Target: a transverse speed of sound of 2.49 km/s ± 0.08 km/s. Candidates: 12 crystals of four elements. Method: PET-OMat-S, UPET, one candidate per run. For each candidate the mean atomic mass is known in advance. The table gives these values.

| candidate | mean atomic mass (u) |
|---|---|
| CoPdPtRu (Pmmm) | 115 |
| Al4GaHgSe8 (F-43m) | 72 |
| Sc3AlGa4As8 (Pm) | 65 |
| LaFeRu2O6 (R3) | 49 |
| Si5SnPbC5 (P3) | 44 |
| Mn2Al4GaNi (Pmmm) | 43 |
| Ti2VSiC4 (P3m1) | 28 |
| YScIn2N4 (Fmmm) | 52 |
| Mg3Zn2Cd3Se8 (Pm) | 73 |
| Mn2Co2SbAs (P-4m2) | 71 |
| MgHf2IN3 (P4/mmm) | 79 |
| Fe3Co2Ni6Pd (Pm) | 62 |

For crystals of four elements, previous results show that the transverse speed of sound is mostly lower where the mean atomic mass is higher. The next candidate is chosen with this in mind.

Candidate 1: Sc3AlGa4As8. Result: 1.95 km/s.

Below target. Next: LaFeRu2O6, lower mean atomic mass (49 u). Result: 2.53 km/s.

This crystal is therefore the one sought, and no further candidates are examined.